Crystals of space group C2: selection by band gap

This search looks for a crystal among 13 crystals of space group C2 whose band gap comes to 4.2 eV, to within 0.2 eV. Each is calculated in turn with LDA in GPAW. Before this step, each structure was relaxed with PBE.

Available beforehand: mean atomic mass for every candidate.

```
candidate      mean atomic mass (u)
Ga2Ag2TeS3                    72.37
Ti3Ge3S2O2                    45.76
MgSc6HfO12                    33.23
YScTaNbO8                     44.64
Y2TaNbO8                      48.30
Ta2NbSi3Ge3                   84.11
TiSi2O6                       22.23
ScGaSi2O7                     25.71
Si4GeSnO12                    27.54
Hf2GeO6                       58.40
K4Na4Si3GeAs8                 50.23
In2CdTe2Se2                  107.88
HfTi2O6                       41.14
```

Guide for the selection: in earlier results for crystals of space group C2, mean atomic masses and band gaps mostly move in opposite directions.

Starting point MgSc6HfO12, result 3.7 eV. Result too low. Next candidate ScGaSi2O7, mean atomic mass 25.71 u, lower than before. Result 3.9 eV. The result is below target, so TiSi2O6, with a lower mean atomic mass of 22.23 u, is next. It gives 4.1 eV. The result is close enough to 4.2 eV, so this crystal is the one. Search finished.